Which of the crystals that contain germanium has the wanted minimum direct gap

We search 9 crystals that contain germanium for a minimum direct gap of 2.889 eV, within 0.080 eV, calculating one candidate at a time with r2SCAN in the unnamed plane-wave code. Before these calculations, the structures were relaxed with rVV10, which is not the method used for the values themselves. What we know beforehand is the mean atomic mass of every candidate, listed here:

```
candidate    structure  mean atomic mass (u)
GeBiSb3S7         P3m1                  72.6
Sc2Ge2Te5        P-3m1                  97.0
ScGeSnSbSe5       P3m1                  83.7
PtGeSe2S2         P2/m                  81.6
ScGeSbTe4          R3m                 107.1
In3GeSbS7         P3m1                  63.6
HfTi2Ge3O9        P4mm                  42.4
Ge3Sn5O8            Cm                  58.7
ZnGeO2          P4/nmm                  42.5
```

Among crystals that contain germanium, a higher mean atomic mass has mostly gone together with a smaller minimum direct gap in earlier results. This trend, which we apply only within crystals that contain germanium, guides our choice. The first candidate is ScGeSbTe4, whose minimum direct gap comes out at 0.238 eV. The value is too low. A lower mean atomic mass should help, so we take HfTi2Ge3O9, whose mean atomic mass is 42.4 u, and obtain 2.890 eV. The search is thus finished after two runs, since this crystal is the one we set out to find.